Which of these 14 crystals of space group Cm that contain nitrogen has a formation energy of -1.074 eV/atom, within 0.040 eV/atom? We find out by calculating one candidate after another with PET-OMAD-S in UPET 0.3.1.

Known mean nearest-neighbour distances of the candidates, from earlier calculations:

| candidate | mean nearest-neighbour distance (Å) |
|---|---|
| InB2N3 | 1.5621 |
| Al2In3SbN4 | 2.0694 |
| Al3B3As2N4 | 1.6645 |
| Zr2WMoN4 | 2.1894 |
| Y2ScAlGaIn3N8 | 2.2460 |
| Sc3Ga2InN6 | 2.1635 |
| Al2B3P4N | 1.8574 |
| Sc4InB2N7 | 1.8535 |
| InB2AsN2 | 1.5851 |
| Ta5NbN6 | 2.0779 |
| Al3Ga3InN7 | 1.9220 |
| AlSbN2 | 1.9167 |
| Sc2Al3In2N7 | 2.0622 |
| ZrHf2TiN4 | 2.1952 |

For crystals of space group Cm that contain nitrogen, earlier results point one way: a larger mean nearest-neighbour distance mostly comes with a lower formation energy. The choice of candidate follows this.

Al3Ga3InN7 first. Its formation energy is -0.867 eV/atom. Too high, so we go to a larger mean nearest-neighbour distance: Sc2Al3In2N7 (2.0622 Å), which gives -1.004 eV/atom. A straight line through the last two results puts the target at a mean nearest-neighbour distance of about 2.1338 Å. Of the candidates left, Sc3Ga2InN6 comes nearest, at 2.1635 Å, and gives -1.013 eV/atom. Too high. So next a crystal with a larger mean nearest-neighbour distance: ZrHf2TiN4, whose mean nearest-neighbour distance is 2.1952 Å. It gives -1.935 eV/atom. Too low, so we go to a smaller mean nearest-neighbour distance: Zr2WMoN4 (2.1894 Å), which gives -1.037 eV/atom. With -1.037 eV/atom, Zr2WMoN4 is within the tolerance. Done after five runs.